The question here is the pressure at which the band gap of H2SeC6S2I2 (P-1) comes to 3.703 eV, within 0.005 eV. It is answered by calculations with ωB97X in VASP. The crystal structures had been relaxed beforehand with r2SCAN+rVV10. Calculations can be done at 0, 2, 4, 6 and 8 GPa and at no other setting.

The search begins at 0 GPa, with a result of 3.458 eV. A value that is too low at the outermost setting leaves a single direction open. The search therefore continues with 2 GPa and obtains 3.590 eV. By a linear estimate from the last two runs, the target lies at about 3.7 GPa. The next run is at 4 GPa, the nearest available setting, and gives 3.654 eV.

A straight line through the last two runs reaches the target at about 5.5 GPa. The nearest setting available is 6 GPa, which gives 3.689 eV. Since the last step fell short, the next run goes further, to 8 GPa, and gives 3.701 eV. With this value the target of 3.703 eV is met, and no further run is needed.